Searching crystals of space group P3m1 for a target maximum zone-centre phonon frequency without LO shift

Which of 11 crystals of space group P3m1 has a maximum zone-centre phonon frequency without LO shift of 544.41 cm⁻¹, within 30.00 cm⁻¹? The maximum zone-centre phonon frequency without LO shift is calculated with PET-OMat-S in UPET for one candidate at a time.

Earlier calculations give the bulk modulus of each candidate, as listed below.

```
candidate    bulk modulus (GPa)
AlGa2In3Sb6                  40
Ge7Pb                        48
Si4GeC5                     200
GaB2PN2                     181
Mg2ZnCdS4                    57
ZnCrSe2                      54
Si4GeSn                      69
NiPdTeSe                    101
TaWSi2C4                    208
MnCuSe2                      59
In6PN5                      102
```

Earlier results for crystals of space group P3m1 show that those with a higher bulk modulus mostly have a higher maximum zone-centre phonon frequency without LO shift. This relation guides the choice among the candidates.

The first candidate is MnCuSe2, whose maximum zone-centre phonon frequency without LO shift comes out as 246.89 cm⁻¹. The value falls short of the target, so the search moves to a higher bulk modulus, taking In6PN5 (102 GPa). Its result is 534.39 cm⁻¹. This crystal meets the target, and the search ends after two runs.